## The effective electron mass of crystals that contain indium and the choice of one crystal to match a target

The exercise asked which of 14 crystals that contain indium had an effective electron mass of 0.300 mₑ, within 0.009 mₑ. The effective electron mass was calculated with RPBE in GPAW 26.7.0, one candidate at a time. The calculations started from structures that had been relaxed with PBEsol.

From earlier calculations, the band gap was available for all candidates, as shown here.

```
candidate      structure  band gap (eV)
AlGa3In4P8          P3m1          1.050
AlGaIn2O6             R3          2.297
LiInAsCl             R3m          1.129
Ga3InO6               Cm          2.025
ScGa2InO6             R3          2.858
AlGaIn2O6          P-6m2          1.978
AlGa2InO6             Cm          2.340
LiIn3As2Se2        P-4m2          0.537
GaInCdTe4            I-4          1.098
YAl2Ga4InN8           Cm          1.760
Ga2InAsP2           P3m1          0.872
AlGa2In3As3P3         Cm          0.370
Al2GaInO6             R3          3.229
Al2GaIn3As3P3         Cm          0.664
```

Earlier data on crystals that contain indium showed a larger band gap mostly paired with a larger effective electron mass. The next candidate was chosen with this in mind.

Starting with LiInAsCl, we found an effective electron mass of 0.111 mₑ. The value lay below the target, so the search moved to a larger band gap. For ScGa2InO6, with 2.858 eV, the calculation gave 0.300 mₑ. The value was close enough to 0.300 mₑ, and the search stopped with this crystal.